**Share of Ti replaced by Sc as a means to set the lattice parameter a of TiN (rock salt)**

We determine, with r2SCAN in VASP, the share of Ti replaced by Sc at which TiN (rock salt) attains a lattice parameter a of 4.269 Å to within 0.001 Å. Calculations are available only at 0, 3.7, 6.25 and 12.5 %.

We begin at 3.7 % and obtain 4.249 Å. The result lies below the target. To find the direction, we calculate at 0 % and obtain 4.240 Å. The linear estimate is about 11.9 %. Its nearest available setting, 12.5 %, returns 4.270 Å. This meets the target: 12.5 % gives 4.270 Å, after three runs in total.